This search runs through 9 crystals of space group I4_1md to find a formation energy of -0.495 eV/atom, allowing 0.100 eV/atom. Calculations with r2SCAN in the unnamed code are done for one crystal at a time.

For each candidate, the volume per atom is already available from previous calculations.

```
candidate  volume per atom (Å³)
LaAlGe                     23.6
MgZnF4                     11.2
TiMoSi                     16.2
WMoN                       12.0
TiMoC                      12.9
HfTiO4                     11.5
Ti4CO                      12.6
WSiO4                       9.4
HfSnO4                     12.4
```

Among crystals of space group I4_1md, a larger volume per atom has mostly gone with a higher formation energy in earlier results. The choice of candidates follows this.

Ti4CO is calculated first and gives a formation energy of -1.413 eV/atom. Since the value is too low, the search moves to a larger volume per atom. TiMoSi, with 16.2 Å³, gives 0.176 eV/atom. A value above the target calls for a smaller volume per atom. The choice is TiMoC, whose volume per atom is 12.9 Å³, and its result is -0.474 eV/atom. This crystal fulfils the condition. The search ends after three runs.